# Finding the biaxial strain in the (001) plane at which Y2SiGeO7 (Cm) has the desired density

The aim is to find the biaxial strain in the (001) plane at which the density of Y2SiGeO7 (Cm) comes to 4.233 g/cm³, within 0.007 g/cm³. Calculations with MACE-MPA-0 in MACE 0.3.16 are used for this. Only the settings -1, 0, +1 and +2 % are available for runs.

The first run, at 0 %, gives 4.218 g/cm³. The value obtained is too low. Physically, stretching a crystal usually lowers its density. The search accordingly proceeds to −1 %, with a result of 4.255 g/cm³. Neither −1 % nor 0 % gives a result within the tolerance, although the target of 4.233 g/cm³ lies between them and no setting exists between the two. Of these, 0 % is closer, with 4.218 g/cm³. By a straight line between the two results, the target would be reached at about −0.4 %.